Which of these 12 films that contain magnesium comes to a net spin moment per atom of 0.805 μB within 0.020 μB? Candidates are taken one at a time, with PBEsol calculations in GPAW.

For each candidate, the mean nearest-neighbour distance from previous calculations is listed below.

| candidate | crystal structure | film | mean nearest-neighbour distance (Å) |
|---|---|---|---|
| MgCoF4(010) | Cmmm | 9.9 Å | 1.972 |
| MgMn2AlGe2(001) | – | 12 Å, Mg at the surface | 2.547 |
| Mg2ZnFeO4(110) | – | 8 Å, Fe at the surface | 2.112 |
| LaMgTi2(111) | – | 9 Å, Ti at the surface | 2.940 |
| Mg3Zn5Ni2O10(11-20) | – | 8 Å, Ni at the surface | 2.015 |
| MgMnGe(100) | – | 8 Å, Mg at the surface | 2.527 |
| MgFeF4(010) | Cmmm | 10.3 Å | 1.974 |
| Mg5Zn3Cu2O10(11-20) | – | 8 Å, Cu at the surface | 1.907 |
| MgMn2GaGe2(100) | – | 8 Å, Ga at the surface | 2.528 |
| MgMn2InGe2(100) | – | 8 Å, In at the surface | 2.552 |
| MgMn2ZnGe2(100) | – | 8 Å, Zn at the surface | 2.515 |
| Mg3Ni2O5(001) | – | 10 Å, Ni at the surface | 2.069 |

The choice is steered by earlier results for films that contain magnesium, in which mean nearest-neighbour distance and net spin moment per atom mostly rise together, a larger mean nearest-neighbour distance going with a larger net spin moment per atom.

Starting with MgMnGe(100): 0.734 μB.

Below target, hence a candidate with a larger mean nearest-neighbour distance: MgMn2InGe2(100), with 2.552 Å, giving 0.813 μB.

That matches the target of 0.805 μB. Search closed after two runs.